We look for the biaxial strain in the (001) plane that brings the Fermi velocity of LaPd3 (Cu3Au type) to 7.397 ×10⁵ m/s, within 0.003 ×10⁵ m/s, calculating each setting with PBEsol in VASP. We can only run the calculations at -3, -2, -1 and 0 %.

Run one is at 0 %. It gives 7.403 ×10⁵ m/s. The value from the first run, made at the extreme setting, is too high. With only one direction left, we take −2 % next. The result is 7.298 ×10⁵ m/s.

Between −2 % and 0 % the value crosses the target, so we place the next run at −1 %. The result is 7.396 ×10⁵ m/s. That meets the target: at −1 % the value is 7.396 ×10⁵ m/s. This took three runs. Interpolation between the runs puts the exact value of 7.397 ×10⁵ m/s at roughly −0.86 %.